Finding the thickness of a film with (100) faces that gives Cs2TiIBrCl4 (I4mm) a wanted electron affinity

Using r2SCAN in the unnamed plane-wave code, the electron affinity of Cs2TiIBrCl4 (I4mm) is calculated at several values of the thickness of a film with (100) faces until it comes to 4.795 eV, within 0.010 eV. The crystal structures were relaxed beforehand with LDA, a different method from the one used for these values. The calculations are limited to 3.7, 7.4, 11.1 and 14.8 Å, and no other settings are possible.

A first calculation at 11.1 Å gives 4.757 eV. The result lies below the target. To find the direction, a second point is calculated at 7.4 Å. It gives 4.692 eV. Wrong direction. A run at 14.8 Å, on the opposite side, gives 4.801 eV. This is within the tolerance, so the search stops here.

Below is the full list of runs, in the same order as they were made.

| thickness (Å) | electron affinity (eV) |
|---|---|
| 11.1 | 4.757 |
| 7.4 | 4.692 |
| 14.8 | 4.801 |